Target: minimum direct gap of 1.5 eV (tolerance 0.1 eV). Candidates: 9 crystals that contain carbon. Method: HSE06@PBE, GPAW, one candidate per run. Input structures: relaxed with PBE. Mean atomic mass of the candidates, known in advance:

| candidate | mean atomic mass (u) |
|---|---|
| Ag4GeCS6 (Cm) | 59.0 |
| Al2CO (P-6m2) | 20.5 |
| NaLiC2 (Imm2) | 13.5 |
| Li2CO3 (C2/c) | 12.3 |
| CaC2 (I4/mmm) | 21.4 |
| Si3C (P3) | 24.1 |
| SiPbC2 (I-42d) | 64.8 |
| SrC2 (I4/mmm) | 37.2 |
| Ag2CO3 (C2/m) | 46.0 |

Trend used for selection, valid for crystals that contain carbon: a higher mean atomic mass usually goes with a smaller minimum direct gap, according to earlier results. Ag2CO3 is calculated first. Result: 2.0 eV. This is too high, so a crystal with a higher mean atomic mass is next: Ag4GeCS6, with 59.0 u. It gives 1.5 eV. This crystal fits the search, which ends after two runs.